This search targets an in-plane stress of 3.514 GPa, within 0.400 GPa, for YNiBi (half-Heusler), varying the biaxial strain in the (001) plane. All runs use r2SCAN in VASP 6.6.1. Calculations are available only at the following settings: -2, -1, +1 and +2 %.

Run 1 is made at -1 % and gives -2.120 GPa. It is known that more stretching needs more tensile stress. As the value was too low, the search moved to +2 %, and the result was 3.699 GPa. The run at +2 % gives 3.699 GPa, which meets the target of 3.514 GPa. The search took two runs.